For CsScBr3 (cubic perovskite), which share of Br replaced by Cl brings the volume per atom to 27.76 Å³, within 0.20 Å³? Each trial is a PBEsol calculation in VASP. The available settings are 0, 33.3, 66.7 and 100 %. There are no runs at any other setting.

The first run is at 100 % and gives 26.08 Å³.
We started at one end of the settings and landed too low. So the search continues on the only side left, with 66.7 %, giving 27.64 Å³.
Inside the tolerance. The search finishes after two runs.